Matching the volume per atom of SrTe (rock salt) to a target through the pressure

Question: which pressure gives SrTe (rock salt) a volume per atom of 35.8 Å³, to within 0.1 Å³? Runs with the unnamed plane-wave code at the PBEsol level settle it. No setting other than -2, -1, 0, 0.3, 0.7, 1.5, 3, 5, 7.5 and 10 GPa can be run.

A first calculation at 0 GPa yields 36.0 Å³. 0.3 GPa is run next, because the value is too high and pressure lowers the volume per atom. It gives 35.8 Å³. That matches 35.8 Å³ within tolerance, so the search stops here, after two runs.